The aim was to find which of 9 crystals of space group R-3m had a minimum optical phonon frequency of 111 cm⁻¹, within 3 cm⁻¹. The minimum optical phonon frequency was calculated for one candidate at a time with r2SCAN in VASP 6.6.1. For reference, the candidates' mean nearest-neighbour distances from earlier calculations were as follows.

```
candidate,mean nearest-neighbour distance (Å)
MgNiO2,2.09
CsBiTe2,3.35
CaHfN2,2.29
Ba2NCl,2.92
Sr2NCl,2.75
Mg2NCl,2.29
Ca2NCl,2.57
CsLaSe2,3.20
CaHgO2,2.08
```

The choice of candidates followed a trend seen in earlier results for crystals of space group R-3m: where the mean nearest-neighbour distance was larger, the minimum optical phonon frequency was mostly lower.

The first candidate was CsLaSe2, with a calculated minimum optical phonon frequency of 53 cm⁻¹.

Too low. A smaller mean nearest-neighbour distance was sought, and Sr2NCl, at 2.75 Å, gave 109 cm⁻¹.

With this result inside the tolerance, the crystal was identified and no further candidates were examined. The search used two runs.